**Finding the biaxial strain in its plane at which CrMoGe2Te6 (single layer) reached the band gap we wanted**

The question was at which biaxial strain in its plane the band gap of CrMoGe2Te6 (single layer) would reach 0.310 eV, within 0.010 eV, and we answered it with PBE calculations in Quantum ESPRESSO. Only the settings -2, 0, +1 and +2 % are admissible for the calculations.

To begin with we ran at +2 %, and the result was 0.329 eV. That first run, at the outermost setting, gave a value that was too high. Nothing lay past it, so we went the other way to 0 %, and the result was 0.256 eV. We had the target bracketed by 0 % and +2 %, so we picked +1 % from the range between them and got 0.305 eV. That fell inside the tolerance, and we were done after three runs. By interpolation between the runs, the setting for exactly 0.310 eV was about +1.21 %.